This search addresses the share of Ga replaced by Al at which GaN (wurtzite) attains a refractive index of 2.127 (tolerance 0.020), using VASP 6.6.1 at the PBE level. Calculations were restricted to 0, 33.3, 50, 83.3 and 100 %.

A value of 2.271 results from the initial calculation at 50 %. A value above the target is obtained, so a second point is required to establish the trend. At 100 %, 2.131 results. The tolerance is therefore satisfied, and the search was completed after two runs.